# Screening crystals of three elements by volume per atom

I look for a volume per atom of 24.67 Å³, within 0.70 Å³, among 13 crystals of three elements. Each candidate is calculated separately with AM05 in VASP 6.6.1.

The mean atomic mass is known in advance for all candidates:

| candidate | mean atomic mass (u) |
|---|---|
| Y3InN4 (R-3m) | 54.70 |
| InBO3 (R-3c) | 34.73 |
| TiCr3N4 (Pm-3m) | 32.49 |
| NaHO (P2_1/m) | 13.33 |
| SrCd2Sb2 (P-3m1) | 111.19 |
| Cd3Se2S (P3m1) | 87.87 |
| Mo2GeC (P6_3/mmc) | 69.14 |
| AlFe3C (Pm-3m) | 41.31 |
| Si10GeSn (Cm) | 39.35 |
| AlCo2Mo (Cmmm) | 60.20 |
| Ti3Co4Cu (R-3m) | 55.36 |
| MgCuSb (half-Heusler) | 69.87 |
| NbAsSe4 (Cmmm) | 80.62 |

Among crystals of three elements, a higher mean atomic mass has mostly gone with a larger volume per atom in earlier results. This guides my choice.

I begin with TiCr3N4 and get a volume per atom of 8.72 Å³. Too low a result was obtained, and the next candidate, NbAsSe4, was picked for its higher mean atomic mass of 80.62 u. Its result is 24.19 Å³. This crystal meets the target. Done after two runs.